The task is to find the share of Si replaced by Ge that brings the lattice parameter b of TiPtSi2 (Pmn2_1) to 5.616 Å. A deviation of up to 0.002 Å is accepted. We use MACE-MPA-0 in MACE. The calculations can be done at 0, 6.25, 12.5 and 25 % only.

The search begins at 25 %, with a result of 5.649 Å.

The search started from an extreme setting. That run gave a value that was too high. All remaining settings therefore lie on one side. The next choice was 12.5 %, which gave 5.633 Å.

The direction was right, the step too short. A run at 0 % goes further and gives 5.604 Å.

The last two runs suggest, on a straight line, about 5.2 %. So the next run is at 6.25 %, the nearest setting. It gives 5.615 Å.

This is within the tolerance, and the search ends.